### The strain along [110] under uniaxial stress that gives WO3 (P4/ncc) a chosen uniaxial stress

Calculations with PBEsol, run in VASP, were used to find the strain along [110] under uniaxial stress that brings the uniaxial stress of WO3 (P4/ncc) to −3.1 GPa, allowing a deviation of 0.8 GPa. For this question the available runs cover -3, -1.5, +1.5 and +3 % only.

The opening run is made at +1.5 % and comes out at 3.1 GPa. Given that more stretching needs more tensile stress, a result that is too high calls for a move toward −1.5 %. The run there gives −3.5 GPa. With this the result falls inside the tolerance, so no further runs are needed. By interpolation, a setting of about −1.32 % would give exactly −3.1 GPa.